**Setting the band gap of MoSe2 (P6_3/mmc) through the choice of biaxial strain in the (11-20) plane**

We seek the biaxial strain in the (11-20) plane at which the band gap of MoSe2 (P6_3/mmc) reaches 0.81 eV within 0.02 eV, using calculations with LDA in Elk. All crystal structures were relaxed beforehand with HSE06+D3. The accessible settings are limited to -3, -1.5, 0, +1.5 and +3 %.

The first run, at -1.5 %, gives 0.78 eV. Too low, but with one run the direction is unknown. A second run at +1.5 % gives 0.92 eV. The results at -1.5 % and +1.5 % bracket the target. A run at 0 %, between the two, gives 0.86 eV. The search ends without a match: -1.5 % and 0 % are adjacent settings whose results bracket 0.81 eV, but both lie outside the tolerance. -1.5 % comes closest, at 0.78 eV, and a straight line between the two results meets the target near -0.9 %.